This search looks among 10 crystals that contain sulfur for an elastic constant C11 of 75.2 GPa within 7.0 GPa. Candidates are taken one by one, and each is calculated with r2SCAN in the unnamed plane-wave code. The mean nearest-neighbour distance of each candidate is known from earlier calculations and is listed in the table below.

```
candidate                  mean nearest-neighbour distance (Å)
PbS (rock salt)                                         2.9871
BaTiS3 (cubic perovskite)                               2.6095
ZnAg2SnS4 (I-42m)                                       2.4110
MgS (zinc blende)                                       2.4517
HgS (rock salt)                                         2.7598
LaS (rock salt)                                         2.9445
LuS (rock salt)                                         2.6802
Cu2ZnSnS4 (I-42m)                                       2.3203
CeS (rock salt)                                         2.8430
YS (rock salt)                                          2.7632
```

Among crystals that contain sulfur, a larger mean nearest-neighbour distance has mostly gone with a higher elastic constant C11 in earlier results. This guides which candidate to try next.

First, CeS is calculated, with a result of 242.8 GPa. This is too high, so we move to a crystal with a smaller mean nearest-neighbour distance: ZnAg2SnS4, with 2.4110 Å. It gives 72.2 GPa. The result is within the tolerance, so this is the crystal we were looking for.